### Locating the pressure at which LiHgB2C2 (P-3m1) reached the desired density

For LiHgB2C2 (P-3m1), the aim was to find the pressure at which the density came to 7.10 g/cm³, to within 0.03 g/cm³. This was done by calculations with PBE+D4, using VASP. Only the settings 0, 2, 4, 6 and 8 GPa were open to calculation.

The first run, at 0 GPa, gave 6.78 g/cm³. The value obtained so far was too low. Since pressure raises the density, the next run used 2 GPa, which gave 6.94 g/cm³. The last two runs, joined by a straight line, pointed to about 4.0 GPa. The next run was therefore made at 4 GPa, the nearest setting available, and gave 7.09 g/cm³. It fell within the tolerance, so the search stopped at this point.

The runs described above are listed in the table below in the order in which they were carried out.

| pressure (GPa) | density (g/cm³) |
|---|---|
| 0 | 6.78 |
| 2 | 6.94 |
| 4 | 7.09 |